# Screening crystals that contain boron by volume per atom

Among 9 crystals that contain boron, we look for a volume per atom of 10.76 Å³, within 0.40 Å³. Calculations with PBE in VASP test the candidates one after another.

The table lists the known mean atomic mass of each candidate:

```
candidate,mean atomic mass (u)
Al2BN3 (I-4m2),18
AlGa2InB4P8 (P1),36
SiB4 (Im-3m),14
Al3BAs4 (I-42m),49
B3O (I4/mmm),12
CaB2 (P2/m),21
BeB12 (Pm-3m),11
Al3B2N5 (I4/mmm),17
AlB2N3 (I-4m2),15
```

The choice is guided by earlier results. In crystals that contain boron, a higher mean atomic mass mostly comes with a larger volume per atom.

First up: AlGa2InB4P8, with a volume per atom of 16.73 Å³.

Too high. We move to a lower mean atomic mass and pick Al3B2N5 (17 u). The result is 7.48 Å³.

A straight line through the last two results puts the target at a mean atomic mass of about 24 u. Of those left, CaB2 comes nearest, at 21 u. It gives 12.22 Å³.

Linear estimate: mean atomic mass near 20 u. Of the remaining crystals, Al2BN3 is closest (18 u). The calculation gives 8.98 Å³.

After four runs, no match has turned up. The guiding rule, together with these results, places the wanted mean atomic mass between 18 u and 21 u. No candidate left to try lies inside that window. Of all the crystals computed, CaB2 came nearest, with 12.22 Å³.